### Finding the right biaxial strain in the (110) plane for a chosen static permittivity in LiCl (rock salt)

The question here is which biaxial strain in the (110) plane brings the static permittivity of LiCl (rock salt) to 12.72, within 0.40. We answer it with PBEsol calculations in VASP. Only 0, +1.5, +3 and +4.5 % are available as settings for the runs.

The search opens at +3 %, with a result of 14.91. That is too high, and a single run does not show which way to go, so the next run is at +1.5 %. It gives 12.63. That is within the tolerance, so the search ends here after two runs.